The question here: at what strain along [001] under uniaxial stress does the density of NiWO4 (P2/c) reach 8.186 g/cm³, within 0.004 g/cm³? We answer it with PBEsol calculations in GPAW. Calculations can be done at -1.5, -0.75, 0, +0.75 and +1.5 % and at no other settings.

At 0 %, the first result is 8.162 g/cm³. So far the result is too low. We know that stretching a crystal usually lowers its density. That points us to -0.75 %, and this run gives 8.184 g/cm³. That is within the tolerance, so the search ends here after two runs.